Our target is an effective electron mass of 0.549 mₑ, with a tolerance of 0.050 mₑ. The candidates are 10 crystals of space group R3m. We compute their effective electron masses one by one with HSE06+D3 in VASP.

The table lists the minimum direct gap of each candidate. These values come from earlier calculations.

| candidate | minimum direct gap (eV) |
|---|---|
| Bi2Te3 | 0.710 |
| SeCO | 5.476 |
| CSO | 6.372 |
| InBiS3 | 1.898 |
| MoSe2 | 2.038 |
| MoH3F3 | 4.705 |
| InBiSe3 | 1.379 |
| WS2 | 2.423 |
| InBiTe3 | 1.254 |
| GaSe | 1.893 |

For crystals of space group R3m, earlier results link the minimum direct gap to the effective electron mass. A larger minimum direct gap mostly comes with a larger effective electron mass. The search follows this trend.

A first calculation for InBiS3 yields an effective electron mass of 0.246 mₑ.

The result falls short of the target. The next candidate should have a larger minimum direct gap. We take WS2, whose minimum direct gap is 2.423 eV, and obtain 0.531 mₑ.

That is close enough to 0.549 mₑ. This crystal is our answer.